Crystals of two elements: search for a given effective hole mass

To find which of 11 crystals of two elements reaches an effective hole mass of 0.401 mₑ within 0.020 mₑ, we ran PBE+rVV10L calculations in VASP, one candidate at a time.

The table below lists the band gap of each candidate, taken from earlier calculations.

```
candidate    structure  band gap (eV)
SrTe         rock salt          1.657
ZrO2          fluorite          3.315
PbTe         rock salt          0.746
HfO2          fluorite          3.768
CaTe         rock salt          1.461
TiO2          fluorite          1.104
BaTe         rock salt          1.490
CaSe         rock salt          1.995
GaP        zinc blende          1.559
InP           wurtzite          0.542
BP            wurtzite          0.976
```

The choice followed earlier results for crystals of two elements, in which a larger band gap was mostly accompanied by a larger effective hole mass.

We started with HfO2, which gave 0.718 mₑ.

Since the result was too high, we chose CaSe, with a smaller band gap (1.995 eV). Its result was 0.392 mₑ.

This was the crystal we were looking for, so the search ended after two runs.